This search looked for a mean nearest-neighbour distance of 1.6421 Å, within 0.0200 Å, among 13 crystals that contain oxygen. The mean nearest-neighbour distance was computed candidate by candidate with PBE+rVV10L in VASP. The candidates and their known mean atomic masses are listed below.

| candidate | mean atomic mass (u) |
|---|---|
| SiGeO4 (F-43m) | 27 |
| BaSnO3 (Imma) | 61 |
| LiGaO2 (P4/mmm) | 27 |
| Ba3Hf2PbO9 (P4/mmm) | 75 |
| Sr2TiRuO6 (I4/m) | 42 |
| La2LuInO6 (R3) | 66 |
| GeSn3O8 (C2/m) | 46 |
| ZrCdBr2O2 (P4mm) | 66 |
| ZrHfSiGeO8 (I-4m2) | 42 |
| CoSbO3 (P4mm) | 46 |
| ZrTiPb2O6 (P4/mmm) | 65 |
| La2LuAlO6 (R3) | 58 |
| SnPbO3 (cubic perovskite) | 75 |

Among crystals that contain oxygen, a higher mean atomic mass had mostly gone with a larger mean nearest-neighbour distance in earlier results. The search used this as a guide, within crystals that contain oxygen only.

First, SnPbO3 was calculated. Its mean nearest-neighbour distance came out as 2.2248 Å.

Too high. A lower mean atomic mass was sought, and SiGeO4, at 27 u, gave 1.6372 Å.

This was the crystal sought, and the search for 1.6421 Å ended after two runs.